The volume per atom of Mn2FeNi (P4/mmm) should come to 11.06 Å³, within 0.01 Å³. Calculations in VASP with PBEsol show at which biaxial strain in the (100) plane this happens. Runs are possible only at -2.25, -1.5, -0.75 and 0 %.

Starting at 0 %, the calculation returns 11.23 Å³.

The value so far is too high. Since stretching a crystal usually gives it more volume, the next run uses -1.5 %. It gives 11.12 Å³.

A straight line through the last two runs reaches the target near -2.32 %. The nearest available setting is -2.25 %, which gives 11.06 Å³.

That is within the tolerance. The search ends after three runs.